# Selecting from crystals of three elements on the basis of effective electron mass

Among 14 crystals of three elements, we seek one with an effective electron mass of 0.59 mₑ to within 0.03 mₑ, calculating the effective electron mass with PBEsol in VASP for one candidate at a time.

The table below gives the band gap of each candidate, taken from previous calculations.

```
candidate,structure,band gap (eV)
Si3PbC4,Pmm2,0.8
LaScO3,I4/mcm,3.2
YTaO4,Pmn2_1,4.4
Mg2CdO3,Immm,1.7
Cs3RbF4,Im-3m,6.1
KNa7Se4,P-43m,2.0
PbZrO3,cubic perovskite,2.3
TaAlO4,C2/c,3.2
Cs2NaF3,P-3m1,5.5
GaAlAs2,I-42d,1.2
Ba2SrCl6,P-62m,4.2
MgSc2Se4,spinel,1.0
GaPO4,Pnma,3.7
Ga2CdO4,Cc,1.0
```

Among crystals of three elements, previous calculations show that a larger band gap generally accompanies a larger effective electron mass. The selection is informed by this correlation. We begin with MgSc2Se4, for which the effective electron mass is 0.43 mₑ. As this falls short of the target, a crystal with a larger band gap is chosen next: GaAlAs2, with 1.2 eV, which gives 0.07 mₑ. Contrary to expectation, GaAlAs2 takes the result further from the target. The band gap is thus not all that matters, and the search proceeds. With the value too low, a larger band gap is sought, and PbZrO3 (2.3 eV) is selected. It returns 0.27 mₑ. From a linear estimate through the last two points, the target should lie at a band gap of approximately 4.1 eV. We therefore calculate Ba2SrCl6 (4.2 eV), the nearest remaining candidate, obtaining 0.57 mₑ. This crystal therefore meets the criterion of 0.59 mₑ, and the search concludes after four runs.